Screening films that contain gallium for a target surface energy

The aim is to find which of 11 films that contain gallium has a surface energy of 1.531 J/m², within 0.040 J/m². The surface energy is calculated with PBEsol in VASP, one candidate at a time.

For each candidate, the mean nearest-neighbour distance has been computed before. The following table lists these values.

| candidate | crystal structure | film | mean nearest-neighbour distance (Å) |
|---|---|---|---|
| ScGaO3(001) | Pnma | 7.5 Å | 1.9602 |
| Al3GaP4(010) | Cm | 5.8 Å | 2.3299 |
| SrLaGaO4(100) | I4mm | 9.6 Å | 2.0944 |
| AlGa4AsP4(100) | Imm2 | 5.8 Å | 2.3531 |
| GaInO3(10-10) | P6_3/mmc | 5.8 Å | 1.9574 |
| AlGaO3(001) | C2/m | 16.7 Å | 1.7957 |
| Al2GaAsP2(010) | Imm2 | 11.7 Å | 2.3630 |
| GaB2N3(100) | Imm2 | 5.4 Å | 1.5577 |
| AlGa4N5(100) | I-4 | 10.6 Å | 1.8848 |
| AlGa3As2P2(010) | Cm | 7.9 Å | 2.3615 |
| GaInTeS(100) | Pmn2_1 | 4.1 Å | 2.5683 |

The search is guided by a trend seen in earlier results for films that contain gallium, where a larger mean nearest-neighbour distance mostly comes with a lower surface energy. The first candidate is GaInTeS(100), and its surface energy comes out as 0.178 J/m². Since the last result is too low, SrLaGaO4(100) is chosen next for its smaller mean nearest-neighbour distance of 2.0944 Å. The calculation gives 1.136 J/m². Joining the last two results with a straight line points to a mean nearest-neighbour distance of about 1.8990 Å. Among those still untried, AlGa4N5(100) (1.8848 Å) is nearest, and its result is 3.496 J/m². A straight line through the last two results puts the target at a mean nearest-neighbour distance of about 2.0593 Å. Of the crystals left, ScGaO3(001) comes nearest (1.9602 Å), and it gives 1.514 J/m². Its result matches the target of 1.531 J/m² within the tolerance, so the search stops after four runs with this crystal.